This entry tracks a search over biaxial strain in the (001) plane for SiGe (Imm2). The target is a mean nearest-neighbour distance of 2.3852 Å within 0.0020 Å, and each run uses PBE in GPAW 26.7.0. Only -2, -1, 0, +1 and +2 % are available as settings for the runs.

A first run is made at 0 % and gives 2.4087 Å.

Because stretching a crystal usually moves its atoms apart, a value that is too high means stepping toward -2 %. Result: 2.3849 Å.

Close enough to 2.3852 Å. Done after two runs.